The aim here is to find the strain along [110] under uniaxial stress at which GePbC2 (P-4m2) attains a mean nearest-neighbour distance of 2.0804 Å, to within 0.0006 Å. The answer comes from calculations with PBEsol, run in VASP. Calculations are available only at the following settings: -2, -1, 0, +1 and +2 %.

Starting at +1 % gives a value of 2.0767 Å. It is well established that stretching a crystal usually moves its atoms apart. As the current result was too low, the setting +2 % was the sensible next choice, and it returned 2.0802 Å. The value is acceptably close to 2.0804 Å, and no further runs are required.